Candidates are 11 crystals that contain sodium. Want effective electron mass at 0.45 mₑ, within 0.02 mₑ. PBE+D4 in CP2K 2026.2, one at a time. Crystal structures: relaxed with PBEsol first. The values here were calculated on those. Known from earlier runs: the band gap of each candidate. See the table.

| candidate | band gap (eV) |
|---|---|
| Na3As2PBr2 (Fmm2) | 0.65 |
| NaAgCl2 (Amm2) | 1.66 |
| NaLi2F3 (P2_1/m) | 7.53 |
| Na7LiO4 (C2/m) | 1.35 |
| NaCuCl2 (Amm2) | 0.57 |
| RbNaLi2O2 (Pmn2_1) | 1.70 |
| KNaH2O2 (Pm) | 2.94 |
| NaLiSe2 (P6_3/mmc) | 0.33 |
| NaLiCl2 (Amm2) | 4.96 |
| NaCu3Ag2Cl6 (P31m) | 0.55 |
| Na2Cu3AgCl6 (P31m) | 0.76 |

We pick using a trend seen before in crystals that contain sodium. Those with a larger band gap mostly have a larger effective electron mass. The trend is not assumed beyond crystals that contain sodium. First calculation, Na2Cu3AgCl6: 0.29 mₑ. Under target, so larger band gap next. Candidate NaAgCl2, band gap 1.66 eV. Result: 0.31 mₑ. This is below the target, so a crystal with a larger band gap is next: KNaH2O2, with 2.94 eV. It gives 0.50 mₑ. The value is too high. With a smaller band gap of 1.70 eV, RbNaLi2O2 is next and gives 0.46 mₑ. That matches the target of 0.45 mₑ. This is the crystal we looked for.